For KNbO3 (P4mm), the pressure depends on isotropic strain. Which value gives −15.1 GPa, within 0.8 GPa? r2SCAN calculations in the unnamed code decide. For this search, the available settings are -0.28, +0.38, +2.59 and +5.01 %. Values in between cannot be calculated.

We start at +2.59 %. The result is −9.5 GPa. Here the result is too high. It is known that compressing the lattice raises the pressure. Following this, we try +5.01 %. It yields −14.9 GPa. Close enough. The target of −15.1 GPa is reached, and the search ends after two runs.